The thickness of a film with (110) faces required for GaAs (zinc blende) to have an electron affinity of 3.826 eV, within a tolerance of 0.030 eV, is found through a series of HSE06@PBE calculations in GPAW. All structures had been relaxed with PBE prior to the calculations reported here. Runs can be carried out at 4.1, 8.2, 12.2 and 16.3 Å, and at no other setting.

The opening run is made at 4.1 Å and gives 3.421 eV.
The value from the first run, made at the end of the available range, is too low. The search accordingly moves to the settings that remain on one side, beginning with 12.2 Å, which gives 3.816 eV.
This value lies within the tolerance of the target, so the search stops here.